The task is to find the biaxial strain in the (001) plane at which GaInAsP (Pmn2_1) has a band gap of 0.333 eV, within 0.009 eV. The runs use PBE in Quantum ESPRESSO. Runs can be done only at -2, -1, 0 and +1 %.

Starting at 0 %, the result is 0.272 eV. Since the value is too low and a single run gives no direction, a second run follows at +1 %, with 0.156 eV. The last step went the wrong way, so the next run is at -1 %, on the other side. It gives 0.305 eV. Right direction, too short a step: -2 % is tried next and gives 0.333 eV. The search therefore ends here, after four runs, with a result close enough to 0.333 eV.